Using MACE-MPA-0 in MACE 0.3.16, we calculate the lattice parameter c of InCuO (P4_322) at several settings of the pressure, looking for the one that gives 8.76 Å within 0.02 Å. Runs are available at 0, 1.5, 3, 4.5 and 6 GPa and at no other settings.

Starting at 0 GPa, the calculation returns 9.05 Å.

Our current value is too high. Because pressure usually shortens the lattice parameters, the next run uses 1.5 GPa, and the result is 8.94 Å.

Drawing a straight line through the last two results, we expect the target near 4.0 GPa. We run at 4.5 GPa, the closest setting we can use, and get 8.80 Å.

A linear estimate from the last two runs points to about 5.4 GPa. The nearest setting available is 6 GPa, and there the result is 8.75 Å.

We are now close enough to the target of 8.76 Å, and the search is complete after four runs.